Calculations with BLYP+D3(BJ) in SIESTA were run for NaNO2 (Imm2) to find the strain along [001] under uniaxial stress giving a volume per atom of 12.906 Å³, within 0.010 Å³. Runs could be carried out only at -1.6, -0.8, 0, +0.8 and +1.6 %.

The first run, at 0 %, gave 12.866 Å³. Because stretching a crystal usually gives it more volume, a value that was too low pointed towards +1.6 %. The run at +1.6 % gave 12.994 Å³.

Drawing a straight line through the last two results gave about +0.50 % for the target. The run at +0.8 %, the nearest possible setting, gave 12.930 Å³. The target of 12.906 Å³ lay between the results for 0 % and +0.8 %, but neither came within the tolerance. The closest was +0.8 %, with 12.930 Å³. A straight line between the two results reached the target at about +0.50 %.

All runs made so far are collected in the following table in the order they were carried out.

\begin{tabular}{lr}
\hline
strain (\%) & volume per atom (Å³) \\
\hline
0 & 12.866 \\
1.6 & 12.994 \\
0.8 & 12.930 \\
\hline
\end{tabular}